We want to know the biaxial strain in the (001) plane at which YSc2Al3N6 (C2/m) has a density of 4.660 g/cm³, to within 0.020 g/cm³. The runs below were done with PBEsol in VASP. Keep in mind that runs exist for -2, -1, 0, +1 and +2 % only.

We start at 0 %, which gives 4.551 g/cm³. We know that stretching a crystal usually lowers its density. With the value too low, the next run uses -2 % and gives 4.699 g/cm³. Since the results at -2 % and 0 % bracket the target, we try -1 %, which lies between them, and get 4.624 g/cm³. Neither -2 % nor -1 %, which are adjacent settings, gives a result within the tolerance, although 4.660 g/cm³ falls between their results. Of the two, -1 % is closer, with 4.624 g/cm³. A linear estimate places the crossing at about -1.5 %.